# A screen of crystals of three elements for a chosen minimum direct gap

The aim was to identify which of 10 crystals of three elements had a minimum direct gap of 1.21 eV within 0.20 eV. Candidates were calculated one after the other with WC in GPAW. Prior to these calculations, the structures were relaxed with PBE.

The following table contains the mean atomic mass of all candidates, which was known in advance.

```
candidate	mean atomic mass (u)
Zr3GeO8 (Cmmm)	40
Ge2N2O (Cmc2_1)	38
Si3GeO8 (C2)	24
SiCO4 (F222)	17
Zn2SeS (P3m1)	60
Li2Si2O5 (Ccc2)	17
Cs3NbO8 (I-42m)	52
AlBiO3 (R-3c)	57
ZrSiO4 (C2)	31
MgZn3O4 (Amm2)	36
```

The selection relied on a trend observed earlier for crystals of three elements: where the mean atomic mass was higher, the minimum direct gap was mostly smaller.

1. We began with Cs3NbO8, which gave 2.96 eV.
2. Since the value exceeded the target, the next candidate was chosen with a higher mean atomic mass. The calculation for Zn2SeS (60 u) yielded 1.24 eV.

This value fell within the tolerance, so the crystal was accepted and the search was concluded.